### Finding a given volume per atom within crystals of two elements

This search looks for a volume per atom of 17.41 Å³, within 0.20 Å³, among 11 crystals of two elements, calculating one candidate at a time with PBEsol in Quantum ESPRESSO. The mean atomic mass is already known for every candidate:

| candidate | structure | mean atomic mass (u) |
|---|---|---|
| CdS | R3m | 72.23 |
| NbSi2 | P6_222 | 49.69 |
| TiCr2 | P6_3/mmc | 50.62 |
| PtS | wurtzite | 113.57 |
| InAu3 | Cu3Au type | 176.43 |
| ZrO2 | rutile | 41.07 |
| WMo4 | Fmmm | 113.53 |
| LiPd | CsCl type | 56.68 |
| ZnH2 | rutile | 22.47 |
| TiSe | WC type | 63.42 |
| NiMo | P4/mmm | 77.32 |

For crystals of two elements, earlier results show mean atomic mass and volume per atom mostly rising together. A higher mean atomic mass therefore points to a larger volume per atom.

1. The first run, on CdS, yields 24.83 Å³.
2. This is too high, so the next candidate has a lower mean atomic mass: ZnH2, at 22.47 u. It gives 8.37 Å³.
3. The last two results, joined by a straight line, place the target at a mean atomic mass of about 49.80 u. NbSi2, at 49.69 u, is nearest and gives 14.37 Å³.
4. A linear estimate gives a mean atomic mass of about 63.48 u for the target. Among those left, TiSe with 63.42 u is closest, and its value is 16.49 Å³.

The search ends without a match. The results so far and the rule that guided the search indicate that the wanted crystal should have a mean atomic mass between 63.42 u and 72.23 u, but no untried candidate falls in that range. The closest result was that of TiSe, at 16.49 Å³.